Target: a density of states near the Fermi level of 0.64 states/eV per atom, within 0.03 states/eV per atom, among 12 films that contain tungsten. Candidates are run one by one with r2SCAN in the unnamed plane-wave code. Known mean nearest-neighbour distance of the candidates, from earlier calculations, is listed below.

```
candidate,crystal structure,film,mean nearest-neighbour distance (Å)
YWO4(010),Cmmm,10.3 Å,1.99
NbW8(100),I4/mmm,14.3 Å,2.69
V3Al2WC2(11-20),P3m1,5.8 Å,2.13
Nb4WMo5(110),P4/mmm,6.8 Å,2.72
WSiGe(100),I4mm,6.5 Å,2.58
TiCu2W(001),–,"12 Å, W at the surface",2.59
V4W3(001),I4/mmm,10.6 Å,2.56
TaW(010),P2/m,20.4 Å,2.73
WP2(010),Cmc2_1,5.6 Å,2.30
NbWCN(11-20),P3m1,5.8 Å,2.08
VW3Si6Ge2(100),C2/m,11.8 Å,2.54
Ta2WCN2(010),Amm2,13.2 Å,2.17
```

Among films that contain tungsten, a larger mean nearest-neighbour distance has mostly gone with a higher density of states near the Fermi level in earlier results, and the choice follows this.

The search starts with Ta2WCN2(010), which gives 0.32 states/eV per atom.

The result falls short, so the search moves to a larger mean nearest-neighbour distance: V4W3(001) (2.56 Å) yields 1.21 states/eV per atom.

The last two results, on a straight line, call for a mean nearest-neighbour distance near 2.31 Å. WP2(010) comes closest with 2.30 Å and gives 0.66 states/eV per atom.

This crystal is the one looked for, found after three runs.